Here 11 films with (100) faces are searched for a band gap of 1.18 eV, within 0.07 eV. r2SCAN runs in the unnamed plane-wave code take them one after another. Candidates and their mean nearest-neighbour distance, from earlier calculations:

\begin{tabular}{lrrr}
\hline
candidate & crystal structure & film & mean nearest-neighbour distance (Å) \\
\hline
In2Bi2SeS3(100) & – & 12 Å, Se at the surface & 2.628 \\
PaSb2(100) & P4/nmm & 8.6 Å & 3.038 \\
Cd2SiSnP4(100) & I-4 & 14.4 Å & 2.361 \\
Ta8Pd(100) & I4/mmm & 19.3 Å & 2.800 \\
MgBi2O6(100) & P4\_2/mnm & 7.3 Å & 2.041 \\
SrCaTi2O6(100) & I-42m & 10.9 Å & 1.977 \\
WMo5(100) & P2/m & 10.8 Å & 2.587 \\
NbSiAs(100) & P4/nmm & 10.4 Å & 2.578 \\
Al2GaInN4(100) & I-4 & 9.0 Å & 1.871 \\
Ag2SnSeS2(100) & Cmc2\_1 & 6.1 Å & 2.425 \\
CuAuSn(100) & I4/mmm & 4.1 Å & 2.591 \\
\hline
\end{tabular}

For films with (100) faces, a larger mean nearest-neighbour distance has mostly come with a smaller band gap in earlier results, and the choice uses this.

The first candidate is Ta8Pd(100). Its band gap comes out as 0.00 eV. Too low. A crystal with a smaller mean nearest-neighbour distance comes next: Cd2SiSnP4(100), at 2.361 Å. It gives 1.20 eV. The search ends here, after two runs. This crystal is the one sought.